### Finding a crystal of a chosen density among crystals that contain oxygen

Among 11 crystals that contain oxygen, one with a density of 5.84 g/cm³, within 0.10 g/cm³, is to be found. Candidates are calculated one at a time with SevenNet-0 in SevenNet 0.13.0.

The candidates, with their known mean atomic mass:

| candidate | structure | mean atomic mass (u) |
|---|---|---|
| Sr2TiTaO6 | P4/mmm | 50.01 |
| NiAgO2 | Cmcm | 49.64 |
| KTe2O6 | Fd-3m | 43.37 |
| RbLiTa2O6 | Amm2 | 55.03 |
| ZrWO5 | Amm2 | 50.72 |
| Sb2POF | P4/nmm | 61.90 |
| Ca2ScVO6 | I4/m | 27.20 |
| KNaGa2O4 | P-1 | 33.19 |
| Al2Si2O7 | C2/c | 20.19 |
| Ca2HfRuO6 | P4/mmm | 45.57 |
| LiTaO3 | P4mm | 47.18 |

Previous results for crystals that contain oxygen indicate that a higher mean atomic mass mostly comes with a higher density. Candidates were chosen with this in mind. The first candidate is NiAgO2, with a density of 6.86 g/cm³. To bring the result down, KTe2O6 is calculated next, with a lower mean atomic mass of 43.37 u. It gives 4.50 g/cm³. A straight line through the last two points meets the target at a mean atomic mass of about 46.93 u. LiTaO3 is taken as nearest, at 47.18 u, and gives 6.19 g/cm³. A linear estimate from the last two results places the target near a mean atomic mass of 46.39 u. The closest remaining candidate, Ca2HfRuO6 at 45.57 u, gives 5.82 g/cm³. With this, a crystal matching the target of 5.84 g/cm³ is identified. The search ends here.